### Tuning the uniaxial stress of In2TeS (Fmmm) by strain along [001] under uniaxial stress

Which strain along [001] under uniaxial stress gives In2TeS (Fmmm) a uniaxial stress of 0.438 GPa, within 0.040 GPa? Runs with PET-MAD-S 1.6 in UPET 0.3.1 are used to find it. Runs are available only at -1.6, -0.8, +0.8 and +1.6 %.

Starting at −0.8 %, the calculation gives −0.201 GPa. The last result was too low. The next setting was chosen on the side indicated by a known effect. That effect is that more stretching needs more tensile stress. With +0.8 %, the value is 0.218 GPa. A straight line through the last two runs reaches the target at about +1.64 %. The nearest available setting is +1.6 %. It gives 0.425 GPa. No further runs are needed. The tolerance is met.

The following table gives every run from the text above. The rows follow the order of the runs.

```
strain (%)  uniaxial stress (GPa)
−0.8                       −0.201
0.8                         0.218
1.6                         0.425
```